### Finding the biaxial strain in the (11-20) plane that gives MgAl2C2 (P-3m1) a target shear modulus

Calculations with PBEsol in Quantum ESPRESSO are used to find at which biaxial strain in the (11-20) plane the shear modulus of MgAl2C2 (P-3m1) comes to 103.42 GPa, within 0.90 GPa. Runs are possible only at -1.6, -0.8, 0, +0.8 and +1.6 %.

The first run, at 0 %, gives 94.98 GPa.

Too low. A second run at +0.8 % is needed to see the trend. It gives 90.49 GPa.

From a straight line through the last two points, the target lies at about -1.50 %. The run at -1.6 % gives 104.01 GPa.

That is close enough to 103.42 GPa. No further runs are needed.

Table of all runs, in the order carried out:

```json
[
  {"strain (%)": 0, "shear modulus (GPa)": 94.98},
  {"strain (%)": 0.8, "shear modulus (GPa)": 90.49},
  {"strain (%)": -1.6, "shear modulus (GPa)": 104.01}
]
```